# A target band gap among crystals that contain bismuth

Which of 11 crystals that contain bismuth has a band gap of 1.56 eV, within 0.09 eV? We answer this one candidate at a time. Each calculation uses PBE+D3(BJ) in ABINIT 10.8.3. The table gives the formation energy for each candidate. These values come from earlier calculations.

| candidate | structure | formation energy (eV/atom) |
|---|---|---|
| LiBiSO | P4/nmm | -1.223 |
| Bi4S4BrCl3 | Pm | -0.780 |
| Bi4BrCl3O4 | I4mm | -1.334 |
| Bi3SbS6 | R3m | -0.443 |
| HgBiO2 | P4mm | -0.516 |
| Bi2IBrO2 | P4mm | -1.214 |
| Bi2BrClO2 | Imma | -1.310 |
| Bi2S2BrCl | Pmn2_1 | -0.765 |
| InBiO2 | P4mm | -1.040 |
| Bi5SbTe5Se | P3m1 | -0.205 |
| AuBiO2 | P4mm | -0.313 |

Among crystals that contain bismuth, a higher formation energy mostly goes with a smaller band gap. Earlier results show this. We use it to pick the next candidate.

The first candidate is Bi4BrCl3O4. Its band gap comes out as 2.45 eV. This is too high. So a crystal with a higher formation energy comes next. That is InBiO2, with a formation energy of -1.040 eV/atom. It gives 0.00 eV. Draw a straight line through the last two points. It meets the target near a formation energy of -1.227 eV/atom. LiBiSO is closest, at -1.223 eV/atom, and yields 1.59 eV. This matches the target of 1.56 eV. The crystal sought is found after three runs.